I used EAM in LAMMPS to find which of 10 crystals of space group Cmmm reaches a volume per atom of 16.12 Å³. The tolerance was 0.20 Å³, and each run covered one candidate.

For all candidates, the mean atomic mass is known beforehand:

```
candidate  mean atomic mass (u)
Co2NiPd                      71
Ti3TaW4                     132
CoNi3                        59
CoAg3                        96
CuAu3                       164
FeCo3                        58
Fe5Co3                       57
NiAg3                        96
Ni9PdPt2                     85
WMo                         140
```

Earlier results tell us something about crystals of space group Cmmm. When the mean atomic mass is higher, the volume per atom is mostly larger too. I relied on that. The search began with FeCo3. That gives 11.21 Å³. The result is below the target. I moved to a crystal with a higher mean atomic mass, Ti3TaW4 with 132 u. It comes out at 16.76 Å³. The value is too high. Next came CoAg3, with a lower mean atomic mass of 96 u. That gives 15.98 Å³. The answer is CoAg3, at 15.98 Å³.